## Determination of the pressure that yields a prescribed mean nearest-neighbour distance in Os (hcp)

Calculations with MACE-MPA-0 in MACE are used to find the pressure for which Os (hcp) attains a mean nearest-neighbour distance of 2.676 Å, to within 0.001 Å. The settings considered here are restricted to 0, 2.5, 5 and 7.5 GPa.

A first calculation at 0 GPa gives 2.686 Å. It is known that pressure usually brings the atoms closer together. With the current value too high, the calculation was therefore repeated at 5 GPa, which yielded 2.676 Å. The target is thus reached within the tolerance, and the search was completed after two runs.